We sought, among 13 crystals that contain silver, a crystal with an effective electron mass of 0.10 mₑ to within 0.02 mₑ. Candidates were calculated one after another with PBE+D3(BJ) using SIESTA.

Earlier calculations provide the band gap for all candidates, as summarised below.

| candidate | band gap (eV) |
|---|---|
| Mg3Ag2Te4 (P-43m) | 1.1 |
| LiAgGeS3 (P2_1) | 1.6 |
| CsAgO (I4/mmm) | 1.5 |
| AgBiO2 (R-3m) | 0.9 |
| AlAgO2 (P6_3/mmc) | 1.5 |
| Ag2Bi2SO3 (Imm2) | 0.3 |
| GaAgCl4 (C2/m) | 1.9 |
| KAgSnF6 (F-43m) | 1.5 |
| CuAg2Br3 (P-3m1) | 0.4 |
| Mg3Ag2Se4 (P-43m) | 1.0 |
| NaAgGeS3 (P2_1) | 1.4 |
| LiAgCl2 (R-3m) | 2.7 |
| Al2CuAgSe4 (I-4) | 1.2 |

Earlier results establish a tendency within crystals that contain silver: those with a larger band gap mostly have a larger effective electron mass. The candidates were chosen with this in mind. The first candidate, Al2CuAgSe4, gives an effective electron mass of 0.13 mₑ. With the value above the target, the search moved to Mg3Ag2Se4, a crystal with a smaller band gap (1.0 eV), which gives 0.10 mₑ. This agrees with the target of 0.10 mₑ within the tolerance, so this crystal is the one sought, identified after two runs.